Among 13 crystals that contain antimony, one with a band gap on the k-point mesh of 1.78 eV, within 0.07 eV, is sought. Calculations use PBE+U in VASP 6.6.1, one candidate per run. Zero stands for any gap under 0.1 eV. For each candidate, formation energy is already available from earlier calculations:

```
candidate,structure,formation energy (eV/atom)
CoSb2O4,P4_2/mbc,-1.64
GdRu4Sb12,Im-3,-0.28
Ba3MnSb2O9,C2/c,-2.58
EuAu4Sb12,Im-3,-0.11
K2GdCdSb2,Pmc2_1,-0.49
VAgSbO4,P4_322,-1.53
Cr3Ag2SbO8,R-3m,-1.77
RbMnSbO4,Pnma,-1.90
V2In2Sb2O9,Pbam,-2.05
MnFeSb2O6,C2/c,-1.71
SrCo2Sb2O7,C2,-1.82
Ni4Sb2O9,P2_1,-1.17
RbFe4SbO7,P6_3mc,-1.62
```

The choice of candidate follows a trend seen in earlier results for crystals that contain antimony. There, a higher formation energy mostly comes with a smaller band gap on the k-point mesh.

The first candidate is SrCo2Sb2O7, with a band gap on the k-point mesh of 1.30 eV. Since the value falls short of the target, V2In2Sb2O9 is chosen next for its lower formation energy of -2.05 eV/atom. Result: 1.56 eV. To raise the value, a crystal with a lower formation energy is taken: Ba3MnSb2O9, at -2.58 eV/atom. Its result is 1.74 eV. This crystal is the one sought. The search is complete.